### Screening crystals that contain titanium for a given density

Which of 11 crystals that contain titanium has a density of 6.499 g/cm³, within 0.300 g/cm³? The density is calculated with rSCAN in VASP 6.6.1, one candidate at a time. Known beforehand for all candidates is the mean atomic mass, given here:

| candidate | structure | mean atomic mass (u) |
|---|---|---|
| Ti3TlC | Pm-3m | 72.00 |
| TiNb4C2N3 | P-6m2 | 48.55 |
| Sr2TiSnO6 | Fm-3m | 43.78 |
| HfTiO4 | I-4m2 | 48.39 |
| TiTa2N3 | I4/mmm | 75.30 |
| ZrTi2VSi8 | Pmm2 | 38.55 |
| TiWO4 | I-4m2 | 49.28 |
| TiSbO3 | P4mm | 43.52 |
| Ti2SnPbO6 | R-3 | 51.76 |
| TiNiWMo | F-43m | 96.59 |
| Ti2N2O | Cmc2_1 | 27.95 |

For crystals that contain titanium, earlier results link a higher mean atomic mass to a higher density in most cases. Candidates are chosen with this in mind.

For TiNb4C2N3, the first candidate, the density is 7.260 g/cm³. Since the value is above the target, the search moves to a lower mean atomic mass. TiSbO3, at 43.52 u, yields 5.495 g/cm³. Linear estimate from the last two results: a mean atomic mass of about 46.38 u. The closest remaining candidate is HfTiO4, at 48.39 u. Result: 6.375 g/cm³. This matches 6.499 g/cm³ within the tolerance. The search ends here.